**The share of Cl replaced by Br that gives KCl (rock salt) a chosen Debye temperature**

At which share of Cl replaced by Br does the Debye temperature of KCl (rock salt) reach 214.16 K? A deviation of 3.00 K is allowed. The runs use PBEsol in VASP. The settings at which a calculation may be performed are restricted to 0, 25, 50, 75 and 100 %.

The first run is at 0 %. It gives 235.46 K.

The first run used a setting at one end of the range. Its result was too high. Only settings on one side remain. The next run uses 25 %. It gives 214.45 K. The value is close enough to the target. No further runs are needed.